Goal: find the biaxial strain in the (0001) plane that gives BN (P6_3/mmc) a density of 2.48 g/cm³, to within 0.01 g/cm³. Method: LDA in ABINIT 10.8.3. Only -2.4, -1.2, 0, +1.2 and +2.4 % can be used as settings.

Starting at +1.2 % gives 2.29 g/cm³. The value so far is too low. Since stretching a crystal usually lowers its density, the next setting is -1.2 %. It gives 2.42 g/cm³. The linear estimate from the last two runs is about -2.3 %. We take -2.4 %, the closest available setting. The result is 2.48 g/cm³. This meets the target of 2.48 g/cm³. The search took three runs.